I need the share of Zr replaced by Hf at which Zr2SiC (Pmc2_1) has a volume per atom of 14.50 Å³, with a tolerance of 0.02 Å³. To find it I ran MACE-MPA-0 calculations in MACE 0.3.16 at several settings. Only the following settings can be run: 0, 25, 50, 75 and 100 %.

The first run, at 75 %, gives 14.33 Å³. The value is below the target. With only one point I cannot tell which way to move, so I ran a second calculation at 50 %, which gives 14.45 Å³.

Closer, but still short of the target. Going further, to 25 %, gives 14.57 Å³. Conclusion: no available setting gives 14.50 Å³ within tolerance. The results for 25 % and 50 %, which sit next to each other, fall on either side of it. 50 % comes closest with 14.45 Å³. Interpolating linearly between the two, I expect the target at about 40 %.

The complete run log, in order of execution, is as follows.

| share replaced (%) | volume per atom (Å³) |
|---|---|
| 75 | 14.33 |
| 50 | 14.45 |
| 25 | 14.57 |